Which of 11 crystals of three elements attains a refractive index of 1.59, within a tolerance of 0.03? Candidates are calculated in turn, at the PBE level in VASP. The minimum direct gap of every candidate is already known from previous calculations. The values are as follows.

```
candidate,structure,minimum direct gap (eV)
Na6BrCl5,Cmmm,4.8
NaYbSe2,R-3m,3.0
Cs2IBr,P4/mmm,3.7
HfSi2O6,C2,5.3
Ca2PbO4,Pbam,1.7
Li2AgF3,P6_3/mcm,2.0
Cs2SiF6,Fm-3m,6.9
HfGeO4,P-42_1m,2.3
LiRhO2,R-3m,1.4
Rb3NbO8,I-42m,3.0
AlNO4,I-4,6.2
```

The choice is guided by earlier results for crystals of three elements, in which the refractive index is mostly lower where the minimum direct gap is larger.

Starting with Ca2PbO4, one obtains a refractive index of 2.18. The next candidate, Na6BrCl5, has a larger minimum direct gap, namely 4.8 eV, since the last result was too high. Its value is 1.59. As the value lies within the tolerance of the target, this crystal is the one sought, found after two runs.